The strain along [0001] under uniaxial stress at which the minimum optical phonon frequency of GaAlAs2 (R3m) reaches 58.36 cm⁻¹, within 0.70 cm⁻¹, is determined from PBEsol calculations performed with CP2K 2026.2. The accessible settings were limited to -4.5, -3, -1.5 and 0 %, and no intermediate values were considered.

The first run, at 0 %, gives 72.07 cm⁻¹. The value from the first run at an extreme setting was found to be too high, which left settings on one side only. -3 % was taken next and gave 64.12 cm⁻¹. From a straight line through the two most recent results, the target is expected at about -5.2 %. At -4.5 %, the nearest available setting, 58.48 cm⁻¹ is obtained. The result falls within the tolerance, and the search was terminated at this point.